Goal: find the strain along [010] under uniaxial stress at which CaMgSi2O6 (C2/c) has a minimum direct gap of 5.024 eV within 0.005 eV, using PBE calculations in Quantum ESPRESSO. Sampling is restricted to -1.5, -0.75, 0, +0.75 and +1.5 %, with nothing in between.

First run: 0 %, giving 4.998 eV.

Since the value is too low and a single run cannot tell the direction, -1.5 % is tried next, giving 5.044 eV.

A straight line through the last two runs reaches the target at about -0.85 %. The nearest available setting, -0.75 %, gives 5.022 eV.

The target of 5.024 eV is met within the tolerance, and the search is complete after three runs.